We search for the pressure that brings the linear thermal expansion coefficient at 300 K of CaO (rock salt) to 6.0 ×10⁻⁶/K, allowing 0.2 ×10⁻⁶/K, using LDA in VASP. We can run the calculation at 0, 4, 8, 12 and 16 GPa, but not at any other setting.

We start at 4 GPa and obtain 8.9 ×10⁻⁶/K. The first value is too high, and one point gives no direction. The run at 8 GPa returns 7.7 ×10⁻⁶/K. Drawing a straight line through the last two points gives about 13.7 GPa. The nearest setting we can use, 12 GPa, yields 6.7 ×10⁻⁶/K. From the last two runs, a linear estimate gives 14.8 GPa. At 16 GPa, the closest available setting, the result is 6.0 ×10⁻⁶/K. This is within the tolerance, so the search stops here.